Among 14 crystals that contain niobium, the aim is one with a mean nearest-neighbour distance of 2.219 Å, within 0.030 Å. Candidates are calculated one after another with MACE-MPA-0 in MACE.

The mean atomic mass of each candidate is already known and is listed below.

| candidate | structure | mean atomic mass (u) |
|---|---|---|
| TaNb2CN2 | Immm | 67.8 |
| Nb2V2MoC5 | R-3m | 44.4 |
| TaNbTl6O8 | Amm2 | 101.8 |
| Ca2NbAlO6 | P4/mmm | 29.6 |
| NbRu | P4/mmm | 97.0 |
| NbBrO2 | P4/mmm | 51.2 |
| NbWMo2 | Heusler | 117.2 |
| CsNbO3 | P4mm | 54.8 |
| KScNb2O6 | Amm2 | 36.6 |
| Ba2LaNbO6 | P4/mmm | 60.2 |
| NbPt2 | Immm | 161.0 |
| Ca2ScNbO6 | P4/mmm | 31.4 |
| Zr4Nb2CN5 | P-3m1 | 52.7 |
| NbN | I4_1md | 53.5 |

The choice of candidates rests on earlier results for crystals that contain niobium: those with a higher mean atomic mass mostly have a larger mean nearest-neighbour distance. For NbPt2, the first candidate, the result is 2.809 Å. Above the target. TaNb2CN2 has a lower mean atomic mass, 67.8 u, and gives 2.179 Å. The result is below the target, so I took TaNbTl6O8, with a higher mean atomic mass of 101.8 u. It gives 2.199 Å. So this crystal is the one that was wanted, and no further candidates need to be checked.